At what biaxial strain in the (0001) plane does the volume per atom of ZnCdO2 (P3m1) reach 14.79 Å³, within 0.02 Å³? Calculations with PBE in GPAW 26.7.0 are used to answer this. Only the settings 0, +0.75, +1.5 and +2.25 % may be used for the runs.

The initial run is made at 0 % and gives 14.46 Å³. The last value was too low, and stretching a crystal usually gives it more volume. Accordingly, +1.5 % is tried next and yields 14.69 Å³.

A straight line through the last two runs reaches the target at about +2.15 %. The nearest available setting, +2.25 %, gives 14.79 Å³. The result meets the target within the tolerance, and the search stops here, after three runs.

The complete sequence of runs is tabulated below.

\begin{tabular}{lr}
\hline
strain (\%) & volume per atom (Å³) \\
\hline
0 & 14.46 \\
1.5 & 14.69 \\
2.25 & 14.79 \\
\hline
\end{tabular}